### Effect of biaxial strain in the (001) plane on the volume per atom of Ga2InB2P5 (I-4m2)

Goal: find the biaxial strain in the (001) plane at which Ga2InB2P5 (I-4m2) has a volume per atom of 16.97 Å³, within 0.02 Å³. We use PBEsol calculations in Quantum ESPRESSO. Values are available at -1, -0.5, 0, +0.5 and +1 %. Other settings have no entries.

Run 1 is at 0 %. The result is 17.18 Å³.

The current value is too high. The next setting is -0.5 %, because stretching a crystal usually gives it more volume. The result is 17.07 Å³.

Drawing a straight line through the last two results puts the target near -0.95 %. The closest setting we can use is -1 %. The result is 16.96 Å³.

The target is met within the tolerance. The search ends after three runs.